The biaxial strain in the (001) plane at which the minimum direct gap of Mn2SeO (P-4m2) reaches 1.19 eV, within 0.02 eV, was determined by calculations with rVV10+U in VASP 6.6.1. The crystal structures had been relaxed with PBEsol before these calculations were made. Calculations are restricted to the settings -2, -1, 0, +1 and +2 %, and no others can be run.

At 0 %, the first run gave 1.25 eV. Too high a value was obtained, and one run does not show which way to go. A second run at -1 % gave 1.18 eV. This lies within the tolerance, and the search was stopped after two runs.